Goal: find a crystal among 11 crystals that contain scandium with a c-axis Drude plasma energy of 6.772 eV ± 0.100 eV. Each candidate gets its own r2SCAN run in the unnamed plane-wave code.

The table lists the Fermi velocity of each candidate, known from previous calculations.

| candidate | structure | mean Fermi velocity (×10⁵ m/s) |
|---|---|---|
| Sc2AsS | R-3m | 6.3 |
| Sc2C | R-3m | 1.9 |
| ScVN2 | R-3m | 3.5 |
| ScHfN2 | R-3m | 8.8 |
| Sc2AlGa | P4/mmm | 4.3 |
| ScP2 | P6/mmm | 8.8 |
| ScCu3 | I4/mmm | 5.4 |
| ScAu2 | I4/mmm | 6.0 |
| Sc2AsO | R-3m | 4.6 |
| Sc2AsSe | R-3m | 5.6 |
| Sc2TeSe | R-3m | 3.3 |

For crystals that contain scandium, previous results show the c-axis Drude plasma energy is mostly higher where the Fermi velocity is higher. We use this to pick the next candidate. Candidate 1 is Sc2C, with a c-axis Drude plasma energy of 0.674 eV. Too low. Going to a higher Fermi velocity, I picked ScHfN2 (8.8 ×10⁵ m/s), which gives 6.812 eV. That is the one. Finished after two runs.